# Tuning the mean nearest-neighbour distance of KCo2Hg9 (P6/mmm) by strain along [1-100] under uniaxial stress

The question here is which strain along [1-100] under uniaxial stress gives KCo2Hg9 (P6/mmm) a mean nearest-neighbour distance of 2.8493 Å, within 0.0005 Å. We calculate the mean nearest-neighbour distance with PET-OMat-S, using UPET. Only the settings -2, -1, 0, +1 and +2 % are open to us for calculations.

At 0 %, our first run yields 2.8524 Å. So far the result is too high. We know that stretching a crystal usually moves its atoms apart. This points to -2 %, which yields 2.8462 Å.

The last two runs suggest, by a straight line, that the target lies at about -1.0 %. We therefore run at -1 %, the closest available choice, and get 2.8491 Å. The result falls within the tolerance, so no further run is needed.

Here are all the runs described above, listed from first to last:

```
strain (%)	mean nearest-neighbour distance (Å)
0	2.8524
-2	2.8462
-1	2.8491
```